### Finding the strain along [001] under uniaxial stress that gives VPt (Pmma) a target Fermi velocity

At which strain along [001] under uniaxial stress does the Fermi velocity of VPt (Pmma) reach 3.080 ×10⁵ m/s, within 0.006 ×10⁵ m/s? Calculations with PBEsol in CP2K 2026.2 answer this. All structures were taken after a relaxation with r2SCAN. Calculations are available only at the following settings: 0, +1.5, +3 and +4.5 %.

The search begins at +1.5 %, with a result of 3.127 ×10⁵ m/s.

The value is above the target, but the direction is not yet known, so we try +3 %. This gives 3.082 ×10⁵ m/s.

With this value inside the tolerance, no further runs are needed.